### A search for a given minimum direct gap among crystals that contain sulfur

In this exercise, the minimum direct gap of 9 crystals that contain sulfur is calculated one at a time with PBEsol+D3 in PySCF 2.15.1 until one comes within 0.04 eV of 0.66 eV. Before these calculations, the structures had been relaxed with another method, PBE+D3(BJ). Known in advance is the mean atomic mass of each candidate, as listed here:

```
candidate	structure	mean atomic mass (u)
Ga4Se3S	P3m1	68.5
SnS2	P6_3mc	60.9
Sn2SeS3	P3m1	68.8
InS	P6_3/mmc	73.4
Al2SeS	R3m	41.2
SnS2	CdI2 type	60.9
In2SeS	P2_1/m	85.2
In4Se3S	Cm	91.0
Sb2S2IBr	Pmn2_1	85.7
```

In earlier results for crystals that contain sulfur, crystals with a higher mean atomic mass mostly show a smaller minimum direct gap. That is the rule used here to select candidates. Starting with Ga4Se3S, the result is 0.72 eV. The result is too high, so the search moves to a higher mean atomic mass. For Sn2SeS3, with 68.8 u, the value is 1.00 eV. Contrary to the rule of thumb, the result for Sn2SeS3 lies further from the target, which shows that mean atomic mass is not all that matters. We carry on. Since the result is too high, we pick a crystal with a higher mean atomic mass, namely InS (73.4 u), and get 0.66 eV. Since the result lies within the tolerance, the search is over and this crystal is the one sought.